**Screening crystals that contain scandium for a given elastic constant C44**

We search 9 crystals that contain scandium for an elastic constant C44 of 70 GPa, within 4 GPa. Each candidate is calculated in turn with PET-MAD-S 1.6 in UPET 0.3.1. The table below gives the formation energy of every candidate. These values come from earlier calculations.

| candidate | structure | formation energy (eV/atom) |
|---|---|---|
| Sc2TiAgN4 | P-6m2 | −1.225 |
| ScH2F | P4/mmm | −1.530 |
| Y3ScIn4B4N12 | P3m1 | −0.564 |
| ScZrH4 | R-3m | −0.688 |
| ScAlIn2N4 | P3m1 | −0.874 |
| Lu2ScCd9 | P-3m1 | −0.218 |
| ScV2N2Cl | P-6m2 | −1.284 |
| Y2Sc3N5 | I4/mmm | −2.057 |
| Y2Sc4InN7 | R3m | −1.796 |

The choice follows a trend seen in earlier results for crystals that contain scandium. Those with a higher formation energy mostly have a lower elastic constant C44.

The first candidate is ScZrH4. Its elastic constant C44 comes out at 57 GPa.

Too low. The next candidate should have a lower formation energy. ScAlIn2N4, at −0.874 eV/atom, gives 55 GPa.

ScAlIn2N4 does not follow the rule of thumb. Its result is further from the target. Other factors besides the formation energy must matter. We go on. Since the result is too low, Sc2TiAgN4 comes next. Its formation energy of −1.225 eV/atom is lower. The calculation gives 73 GPa.

This is the crystal that was looked for. The search took three runs.